For 15 crystals that contain silicon I look for a minimum direct gap of 2.867 eV, allowing 0.200 eV. The minimum direct gap is calculated in CP2K with rev-vdW-DF2, one candidate after another.

Known beforehand is the mean atomic mass of each candidate. It is listed here.

```json
[
  {"candidate": "SiS2", "structure": "I-42d", "mean atomic mass (u)": 30.7},
  {"candidate": "Si2SnO6", "structure": "C2", "mean atomic mass (u)": 30.1},
  {"candidate": "SiSnP2", "structure": "R3m", "mean atomic mass (u)": 52.2},
  {"candidate": "Si5GeC4", "structure": "I-4", "mean atomic mass (u)": 26.1},
  {"candidate": "SiO2", "structure": "Fd-3m", "mean atomic mass (u)": 20.0},
  {"candidate": "SiO2", "structure": "Cc", "mean atomic mass (u)": 20.0},
  {"candidate": "HfSiC2", "structure": "P3m1", "mean atomic mass (u)": 57.6},
  {"candidate": "SiO2", "structure": "P6_422", "mean atomic mass (u)": 20.0},
  {"candidate": "SiO2", "structure": "rutile", "mean atomic mass (u)": 20.0},
  {"candidate": "SiSn", "structure": "wurtzite", "mean atomic mass (u)": 73.4},
  {"candidate": "ZrSiC2", "structure": "R3m", "mean atomic mass (u)": 35.8},
  {"candidate": "SiGe2", "structure": "Imma", "mean atomic mass (u)": 57.8},
  {"candidate": "Si3Ge7", "structure": "R3m", "mean atomic mass (u)": 59.3},
  {"candidate": "SiC", "structure": "P6_3mc", "mean atomic mass (u)": 20.0},
  {"candidate": "TiPdSi", "structure": "half-Heusler", "mean atomic mass (u)": 60.8}
]
```

Among crystals that contain silicon, a higher mean atomic mass has mostly gone with a smaller minimum direct gap in earlier results. I let this guide which candidate to try. I start with SiC and obtain 3.438 eV. The value exceeds the target. Next comes Si2SnO6, with a higher mean atomic mass of 30.1 u, and it gives 3.434 eV. To bring the value down I take ZrSiC2, whose mean atomic mass of 35.8 u is higher. It yields 0.971 eV. A straight line through the last two results puts the target at a mean atomic mass of about 31.4 u. Of the candidates left, SiS2 comes nearest with 30.7 u, and it gives 3.002 eV. So this is the crystal the search was meant to find.